**Finding a crystal with a target longitudinal speed of sound among crystals of space group C2/m**

This section describes a search among 14 crystals of space group C2/m for a longitudinal speed of sound of 7.62 km/s, within a tolerance of 0.10 km/s. Each candidate was calculated in turn with SevenNet-0+D3(BJ) as implemented in SevenNet 0.13.0. From earlier calculations, the volume per atom of each candidate is known. We list these values here.

```
candidate   volume per atom (Å³)
HfNbO4                      14.1
La2ScAlO6                   12.0
HfSiSn2O8                   11.2
ScAlO3                      11.3
Y2Cu3BiO6                   16.0
Sc5AlN6                     10.7
Sr3Ca2O5                    15.8
LuGaO3                      12.9
Mg8ZnCdO10                   9.8
Sr2ZnTeO6                   12.7
HfGeO4                      12.9
AlInCu2O4                   12.0
Rb2K3Cl5                    28.2
MgSiO3                      10.0
```

Earlier results for crystals of space group C2/m show that those with a larger volume per atom mostly have a lower longitudinal speed of sound. We use this to guide the choice of candidates. We started with LuGaO3, which gives 5.22 km/s. This is below the target, so we turned to Mg8ZnCdO10, whose volume per atom of 9.8 Å³ is smaller. Its result is 7.62 km/s. The calculation for Mg8ZnCdO10 gives 7.62 km/s, which is close enough to 7.62 km/s. This took two runs in all.